Calculations with r2SCAN in VASP 6.6.1 were used to establish at which shear strain between [11-20] and [1-100] the minimum direct gap of MgCdSe2 (P3m1) comes to 1.772 eV, with a tolerance of 0.004 eV. Runs can be carried out at 0, +1.2, +2.4 and +3.6 % and at no other settings.

The first run, at 0 %, gave 1.800 eV. A value that was too high was obtained with the first run, which used an extreme setting. Settings on one side only are left to be tried. +1.2 % was run next and yielded 1.774 eV. The target of 1.772 eV is thereby met within the tolerance, and the search was stopped.